### Finding a crystal among crystals that contain rhodium that has the wanted net spin moment per atom

This entry follows a search through 10 crystals that contain rhodium for a net spin moment per atom of 0.49 μB, within 0.10 μB. Each candidate is calculated in turn with PBE+U, using VASP. Earlier calculations give the volume per atom of each candidate, listed below.

| candidate | volume per atom (Å³) |
|---|---|
| Ca3GdRh20Sb6 (R3m) | 17.6 |
| Eu2RhIrGe2 (Pmc2_1) | 20.6 |
| Gd2Rh3Si5 (Ibam) | 16.7 |
| CoRhBO4 (Pnma) | 9.7 |
| GdNi8Rh2Si2 (P4/nmm) | 12.8 |
| Eu12Rh5Sb (Immm) | 30.5 |
| EuRhGe (P2_13) | 23.9 |
| Mg3FeRh8O16 (Cm) | 11.5 |
| Eu2Rh3Sn5 (Cmc2_1) | 22.5 |
| RbNiRhF6 (Imma) | 15.7 |

For crystals that contain rhodium, earlier results point to a rule: a larger volume per atom usually means a larger net spin moment per atom. That guides the choice of candidates.

A first calculation for Eu2RhIrGe2 gives a net spin moment per atom of 2.37 μB. Too high. We move to a smaller volume per atom and try GdNi8Rh2Si2 (12.8 Å³), which gives 0.51 μB. That fits, so the search stops with this crystal.